### The thickness of a film with (110) faces at which BaTe (rock salt) has the wanted mean nearest-neighbour distance

Goal: find the thickness of a film with (110) faces at which BaTe (rock salt) has a mean nearest-neighbour distance of 3.41 Å (±0.01 Å). All runs used PBEsol in Quantum ESPRESSO 7.5. Runs are only available at 4.9, 9.8, 14.7 and 19.7 Å.

First run at 4.9 Å, result 3.28 Å.

9.8 Å comes next, because the first run sat at the limit of the settings and fell short, leaving only one side. It gives 3.35 Å.

Not far enough yet. Going further, to 14.7 Å, gives 3.39 Å.

That moved the right way but too little. At 19.7 Å I get 3.41 Å.

That is within the tolerance, so the search stops here.